### Effective hole mass among crystals that contain silicon

Using PBEsol in Quantum ESPRESSO 7.5, we calculate the effective hole mass of 11 crystals that contain silicon one by one until we find an effective hole mass of 1.30 mₑ within 0.04 mₑ. The band gap of every candidate is already known from previous calculations. The values are collected here:

| candidate | band gap (eV) |
|---|---|
| BaSr3Si4N8 (Cm) | 2.7 |
| TiSiO4 (Fmmm) | 3.5 |
| SiSe2 (P6_222) | 0.9 |
| HfSiO4 (P2) | 4.8 |
| Ti4Ni4Si3Ge (P-43m) | 0.8 |
| Zn2SiGeP4 (I-4) | 1.0 |
| TiSi5N8 (F-43m) | 3.1 |
| BaSr2Al3Si3H3 (R3) | 0.5 |
| Si3GeC4 (Cm) | 2.1 |
| Si7GeC8 (R3m) | 1.4 |
| Si4GePbN8 (I-4) | 1.8 |

Among crystals that contain silicon, a larger band gap has so far mostly gone with a larger effective hole mass. This guides the choice of the next candidate.

1. Starting with BaSr3Si4N8, we find an effective hole mass of 0.83 mₑ.
2. The result is below target, so TiSi5N8, with a larger band gap of 3.1 eV, is next. It gives 0.83 mₑ.
3. As the value falls short of the target, the next candidate is chosen with a larger band gap. This is HfSiO4 (4.8 eV), which yields 2.31 mₑ.
4. A linear estimate from the last two points suggests a band gap near 3.6 eV. The closest remaining candidate is TiSiO4, at 3.5 eV, which gives 1.51 mₑ.

So the search finds nothing. Taken together, the results and the search rule say the band gap of the wanted crystal should lie between 3.1 eV and 3.5 eV. When we check the candidates still left, none lies in that range. For the record, the best result was 1.51 mₑ, for TiSiO4.